### The density of SrPSe3 (P2_1/c) as a function of biaxial strain in the (001) plane, with a search for a target value

At which biaxial strain in the (001) plane does the density of SrPSe3 (P2_1/c) reach 4.302 g/cm³, within 0.007 g/cm³? I answer this with PET-MAD-S 1.6 calculations in UPET 0.3.1. I could only run the calculations at -1.5, -0.75, 0, +0.75 and +1.5 %.

My first run is at 0 % and yields 4.318 g/cm³. The last result was too high. Since stretching a crystal usually lowers its density, the target lies toward +1.5 %, and that run gave 4.250 g/cm³. The target lies between the results at 0 % and +1.5 %, so I try +0.75 %, which lies between them. It gives 4.283 g/cm³. I could not find a setting within the tolerance. 0 % and +0.75 % are adjacent settings whose results bracket 4.302 g/cm³, yet both miss it. 0 % comes closest, at 4.318 g/cm³. Interpolating linearly between them puts the target at about +0.34 %.

All runs mentioned so far are summarized below, in the order they were done.

<table>
<tr><th>strain (%)</th><th>density (g/cm³)</th></tr>
<tr><td>0</td><td>4.318</td></tr>
<tr><td>1.5</td><td>4.250</td></tr>
<tr><td>0.75</td><td>4.283</td></tr>
</table>